**Matching a set band gap within a group of crystals of space group R3m**

The task is to find a crystal among 12 crystals of space group R3m whose band gap is 4.60 eV. A deviation of 0.20 eV is allowed. We calculate one candidate after another with TASK in GPAW. Structure relaxation was done separately, with PBEsol. The following table gives the known mean atomic mass of every candidate.

```
candidate  mean atomic mass (u)
GaAlP2                       40
CdSnSeS                      86
Zn2SeS                       60
ZrHfSn2O6                    60
GeSnSeS                      76
ZnPbSe2                     108
ZnCdSe2                      84
GaBAs2                       58
Cd2AsCl                      84
Mg4CdTe5                     85
AlGaO3                       29
Al2O3                        20
```

Among crystals of space group R3m, a higher mean atomic mass mostly goes with a smaller band gap. This is known from earlier results. It guides the choice of candidates.

ZrHfSn2O6 is calculated first. Its band gap is 4.05 eV. This is too low. So we pick a crystal with a lower mean atomic mass: GaBAs2, with 58 u. It gives 0.83 eV. The result for GaBAs2 moved away from the target. This goes against the rule of thumb. So the mean atomic mass is not all that counts. We continue the search. We are below the target. Next is Al2O3, with a lower mean atomic mass of 20 u. Its result is 6.43 eV. By a straight line through the last two results, we need a mean atomic mass of about 32 u. AlGaO3 has 29 u, the nearest value left. Its result is 4.71 eV. This is the crystal we were looking for. The search stops here.